The task is to find, among 10 crystals that contain lithium, one with a longitudinal speed of sound of 3.2 km/s, within 0.2 km/s. Candidates are calculated one by one with PBEsol in VASP.

For each candidate, the volume per atom is known from earlier calculations. The table shows these values.

```json
[
  {"candidate": "LiMgSb", "structure": "P6_3mc", "volume per atom (Å³)": 23.71},
  {"candidate": "Li2PbO3", "structure": "Cmc2_1", "volume per atom (Å³)": 12.48},
  {"candidate": "CsLiNb2O6", "structure": "P4/mmm", "volume per atom (Å³)": 12.92},
  {"candidate": "Na3LiCl4", "structure": "Pm-3m", "volume per atom (Å³)": 20.75},
  {"candidate": "Li2TaAsO6", "structure": "R-3", "volume per atom (Å³)": 9.64},
  {"candidate": "Li2CuPb", "structure": "F-43m", "volume per atom (Å³)": 16.04},
  {"candidate": "LiPdSn2", "structure": "Heusler", "volume per atom (Å³)": 18.61},
  {"candidate": "Li3Hg", "structure": "Cu3Au type", "volume per atom (Å³)": 17.07},
  {"candidate": "LiInSe2", "structure": "P3m1", "volume per atom (Å³)": 25.67},
  {"candidate": "Li2CuP", "structure": "P6_3/mmc", "volume per atom (Å³)": 13.14}
]
```

For crystals that contain lithium, volume per atom and longitudinal speed of sound mostly move in opposite directions in earlier results. A larger volume per atom thus points to a lower longitudinal speed of sound. This rule is limited to crystals that contain lithium.

The first candidate is Li2CuP. Its longitudinal speed of sound comes out at 6.2 km/s. The result is above the target, so we pick a crystal with a larger volume per atom. This is Na3LiCl4, with 20.75 Å³. It yields 4.8 km/s. Above target. We move to a larger volume per atom and calculate LiInSe2, at 25.67 Å³. This gives 3.2 km/s. This is within the tolerance. The search is complete.